**Selecting among crystals of the Cu3Au type by Debye temperature**

The search looks among 12 crystals of the Cu3Au type for one with a Debye temperature of 191.85 K, within 10.00 K. Candidates are calculated one by one with r2SCAN+rVV10 in VASP. Earlier calculations give the volume per atom for every candidate, as listed below.

\begin{tabular}{lr}
\hline
candidate & volume per atom (Å³) \\
\hline
ZrNi3 & 12.74 \\
HfIr3 & 15.23 \\
ZrHg3 & 21.26 \\
HgPd3 & 16.02 \\
Al3Ir & 14.14 \\
ScPd3 & 15.60 \\
HfAg3 & 18.29 \\
ZrIn3 & 22.15 \\
TiNi3 & 11.33 \\
InPt3 & 16.09 \\
Ru3W & 14.06 \\
Ru3Mo & 13.98 \\
\hline
\end{tabular}

For crystals of the Cu3Au type, earlier results link the volume per atom to the Debye temperature: where the volume per atom is larger, the Debye temperature is mostly lower. The choice of candidates follows this. The first candidate is HgPd3, with a Debye temperature of 220.32 K. The target lies below this value, so InPt3, at a larger volume per atom of 16.09 Å³, is calculated next: 269.85 K. InPt3 goes against the rule of thumb and moves away from the target. Other factors than the volume per atom play a part, and the search goes on. With the value too high, the next candidate is HfAg3, with a larger volume per atom (18.29 Å³). It yields 198.02 K. This is the crystal sought. The search took three runs.